Calculations with PBE in Quantum ESPRESSO 7.5, one candidate at a time, are used to find which of 11 point defects in crystals that contain titanium has a defect formation energy of 3.16 eV, within 0.20 eV.

Earlier calculations give the outward shift of the neighbours of each candidate, listed in the table below.

```
candidate,crystal structure,defect,mean outward shift of neighbours (Å)
ZrTiH2,P-4m2,"H vacancy (next to 4 Ti), cell of 31 atoms",-0.1
Hf2TiCN2,P3m1,"Hf vacancy (next to 6 N), cell of 23 atoms",0.1
Ti4AlGeC2,P-6m2,"Al-on-Ge antisite, −1.2% biaxial strain in the (0001) plane, cell of 32 atoms",0.0
BaSr2Ti3O9,Cmmm,"O vacancy (site 2 of 4), cell of 29 atoms",0.1
Ti5CN4,R-3m,"N vacancy (site 1 of 2), cell of 39 atoms",0.1
ZrTi2Pb3O9,Cmm2,"O vacancy (next to 2 Ti), cell of 29 atoms",0.1
Ti2Al3Co3,P-4m2,"Ti vacancy (next to 8 Al and 4 Co), cell of 31 atoms",-0.1
Sr3Ti2NbO9,P4/mmm,"Sr vacancy (site 2 of 2), cell of 29 atoms",0.1
TiNb2Mo2N5,P3m1,"Ti-on-Mo antisite (site 1 of 2), cell of 40 atoms",0.0
Ti3Co20B6,Fm-3m,"B-on-Co antisite (14-fold site), cell of 29 atoms",-0.1
Zr2TiN3,P-3m1,"Zr vacancy, cell of 23 atoms",0.1
```

We can be guided by a trend seen before in point defects in crystals that contain titanium: those with a larger outward shift of the neighbours mostly have a higher defect formation energy.

A calculation for the Ti-on-Mo antisite in TiNb2Mo2N5 comes first and yields -3.41 eV. This is too low, so we turn to a crystal with a larger outward shift of the neighbours: the Hf vacancy in Hf2TiCN2, with 0.1 Å. It gives 3.03 eV. We have found the crystal we were looking for, which ends the search.